**Tuning the lattice parameter c of SrSnO3 (Imma) by share of O replaced by P**

At which share of O replaced by P does the lattice parameter c of SrSnO3 (Imma) reach 5.843 Å, within 0.004 Å? Calculations with PET-OMat-S in UPET answer this. The runs are limited to 0, 2.78, 4.17 and 16.67 %.

We start at 16.67 %. The result is 6.193 Å.

The first run at an extreme setting gave a value that was too high. This leaves settings on one side only. We therefore try 4.17 %. The result is 5.941 Å.

The last change was in the right direction. It was too small, so 2.78 % comes next. It yields 5.855 Å.

The direction was right, the step too short. So we continue to 0 %. The result is 5.835 Å.

No setting meets the target. The results for the neighbours 0 % and 2.78 % bracket 5.843 Å, but both miss the tolerance. The nearest is 0 %, at 5.835 Å. Linear interpolation puts the target near 1.1 %.